We determine the pressure at which the density of BN (P6_3/mmc) reaches 2.305 g/cm³ within 0.010 g/cm³, using rev-vdW-DF2 calculations in VASP 6.6.1. Calculations are available only at the following settings: 0, 1, 2 and 4 GPa.

The search starts at 1 GPa, giving 2.369 g/cm³.

The result so far is too high. Given that pressure raises the density, 0 GPa is chosen next and yields 2.307 g/cm³. The target of 2.305 g/cm³ is thus reached within tolerance after two runs.